Finding a target density for CaSeO3 (Pnma) by varying the share of Se replaced by S

Using PBE in VASP, we calculate the density of CaSeO3 (Pnma) at several settings of the share of Se replaced by S, looking for the one that gives 3.454 g/cm³ within 0.050 g/cm³. Runs are available at 0, 25, 50, 75 and 100 % and at no other settings.

Starting at 100 %, the calculation returns 2.782 g/cm³.

The value from the first run, made at the end of the range, is too low. The remaining settings all lie on one side, so 50 % comes next. It yields 3.242 g/cm³.

From a linear estimate through the last two runs we get about 27 %, so we run at the nearest available setting, 25 %. It gives 3.470 g/cm³.

This lies within the tolerance, so we are done.